The pressure at which the band gap of CdHgS2 (P3m1) comes to 0.232 eV, within 0.008 eV, is sought. Calculations were performed with PBEsol in FLEUR. No settings other than 0, 2, 4 and 6 GPa were considered in the calculations.

First, a run at 0 GPa is performed, giving 0.161 eV. The extreme setting used first gave too low a value. Consequently, only the settings on one side were left to be tried, and the run with 4 GPa followed, yielding 0.247 eV. The target is enclosed by the runs at 0 GPa and 4 GPa. The intermediate setting 2 GPa is therefore used, and 0.207 eV is obtained. Between the neighbouring settings 2 GPa and 4 GPa the result passes through the target 0.232 eV, but neither setting gives a value within the tolerance. A straight line through the two results meets the target at about 3.3 GPa. The closer setting is 4 GPa, with 0.247 eV.